### Finding a suitable density among crystals that contain tungsten

Which of 13 crystals that contain tungsten has a density of 18.2 g/cm³, within 0.5 g/cm³? The density was calculated for one candidate at a time with PET-MAD-S 1.6 in UPET. Each candidate is listed below together with its known mean atomic mass.

| candidate | mean atomic mass (u) |
|---|---|
| TaW2 (I4/mmm) | 182.88 |
| Ti5W3C4 (R3m) | 69.91 |
| Li2WSnO6 (P4/m) | 41.24 |
| TaWN2 (P-6m2) | 98.20 |
| WS3 (ReO3 type) | 70.00 |
| HfTaWC3 (C2/c) | 96.55 |
| WTeO6 (P4/mbm) | 50.93 |
| WMoSi3Ge (Cm) | 72.78 |
| TaWGe (P3m1) | 145.81 |
| W2S3O3 (Fmmm) | 63.98 |
| W3Mo2 (C2/m) | 148.68 |
| AlW7 (P2/m) | 164.23 |
| W2N (I4_1/amd) | 127.23 |

Among crystals that contain tungsten, a higher mean atomic mass has in earlier results mostly gone together with a higher density, and the search makes use of this.

The first candidate is TaWN2, whose density comes out as 15.6 g/cm³. As the result falls short of the target, the search moves to a higher mean atomic mass. The next candidate, TaWGe (145.81 u), yields 14.3 g/cm³. Contrary to the rule of thumb, the result for TaWGe moved away from the target, so the mean atomic mass is evidently not the only factor. The search continues. The next candidate is TaW2, selected for its higher mean atomic mass of 182.88 u, since the previous value was too low. Its result is 18.4 g/cm³. This crystal meets the target within the tolerance and is the one sought.